# Determination of the pressure that yields a prescribed density of states near the Fermi level in In4Se2SI (Cm)

A sequence of runs with SCAN in VASP 6.6.1 is carried out to identify the pressure at which the density of states near the Fermi level of In4Se2SI (Cm) equals 0.468 states/eV per atom within 0.004 states/eV per atom. The geometries used here had been obtained beforehand by relaxation with rev-vdW-DF2. The settings considered here are restricted to 0, 1, 2 and 4 GPa.

Starting at 0 GPa, the calculation gives 0.476 states/eV per atom. Since the result at the outermost setting already exceeded the target, only settings on one side were left. The calculation was then repeated with 1 GPa, which gave 0.455 states/eV per atom. No setting was found that meets the target. The results for 0 GPa and 1 GPa, which are adjacent, enclose 0.468 states/eV per atom, yet both lie outside the tolerance. The nearest value, 0.476 states/eV per atom, is obtained with 0 GPa, and a straight line between the two results reaches the target at roughly 0.4 GPa.